## The volume per atom of InS (R-3m) as a function of share of S replaced by Se

At which share of S replaced by Se does the volume per atom of InS (R-3m) reach 29.10 Å³, within 0.20 Å³? This is answered here by calculations with MACE-MPA-0+D3(BJ) in MACE. For reference, the available settings are 0, 12.5, 62.5, 87.5 and 100 %, and no others.

A first run is made at 100 %. The result is 30.35 Å³. A value above the target at the outermost setting leaves settings on one side only. The next, 87.5 %, yields 29.95 Å³. A linear estimate from the last two runs puts the target near 61 %. The closest setting that can be used is 62.5 %, and it gives 29.15 Å³. With 29.15 Å³ at 62.5 %, the target is met.